Selecting from crystals that contain indium by their minimum direct gaps

Which of 12 crystals that contain indium has a minimum direct gap of 0.76 eV, within 0.03 eV? To find out, the minimum direct gap is calculated with PW91 in GPAW 26.7.0 for one candidate at a time. For the structures themselves, a prior relaxation with PBEsol was used. Already available for all candidates is the mean atomic mass, listed in the following table.

```
candidate    structure  mean atomic mass (u)
InCuO2        P6_3/mmc                  52.6
Ga2InBN4          P3m1                  40.1
GaInAsP           P3m1                  72.6
InAlSb2         Pmn2_1                  96.3
Sc2AlInO6        P-6m2                  32.8
AlGaInSb3         Imm2                  96.1
AlGa2InSb4        Pmm2                  96.0
ScAlInN3          I4mm                  38.1
In2O3           P3_121                  55.5
GaInCdO4           R3m                  51.6
Ga2InN3           P3m1                  49.4
AlGa2In2As5         Cm                  77.1
```

Among crystals that contain indium, a higher mean atomic mass has mostly gone together with a smaller minimum direct gap in earlier results, and the search makes use of this.

1. The search starts with AlGa2InSb4. Its minimum direct gap is 0.21 eV.
2. With the last value too low, AlGa2In2As5 is taken next, as its mean atomic mass (77.1 u) is lower. The calculation yields 0.22 eV.
3. Below the target as it is, this result calls for a crystal with a lower mean atomic mass. The choice falls on In2O3, with 55.5 u, which gives 0.49 eV.
4. A straight line through the last two results puts the target at a mean atomic mass of about 33.9 u. Of the crystals left, Sc2AlInO6 comes nearest, at 32.8 u, and gives 2.83 eV.
5. Drawing a straight line through the last two points, one expects the target at a mean atomic mass of roughly 52.9 u. The nearest remaining crystal is InCuO2, with 52.6 u, which yields 0.78 eV.

Since this falls within the tolerance, the search is complete and this crystal is the answer.